Target: density of 6.652 g/cm³ ± 0.200 g/cm³ among 10 crystals that contain silver. Candidates are calculated one by one with MACE-MPA-0 in MACE.

Each candidate's mean atomic mass is known in advance, as follows:

\begin{tabular}{lrr}
\hline
candidate & structure & mean atomic mass (u) \\
\hline
Cd2AgAuSb2 & R3m & 129 \\
Al4Ni3Ag & Cmmm & 49 \\
AgBiO2 & C2/c & 87 \\
Cd3Ni2AgPtSn3 & Pm & 111 \\
InAg3O2 & Cmme & 78 \\
Ga2Ag2Se3S & C2 & 78 \\
Al6CoAg & P-6m2 & 41 \\
Zn3Ag3Sn2 & Pm & 95 \\
TiAgRhRu & F-43m & 90 \\
ZnAg2SiSe4 & I-4 & 78 \\
\hline
\end{tabular}

For crystals that contain silver, earlier results link mean atomic mass and density: where the mean atomic mass is higher, the density is mostly higher as well. This sets the order of the search.

Run 1, TiAgRhRu: 9.775 g/cm³.

Too high. Al4Ni3Ag, whose mean atomic mass is 49 u, is lower in mean atomic mass and gives 6.236 g/cm³.

Too low, so a crystal with a higher mean atomic mass is next: InAg3O2 (mean atomic mass 78 u). It gives 6.718 g/cm³.

This crystal is the one that was looked for, and the search ends.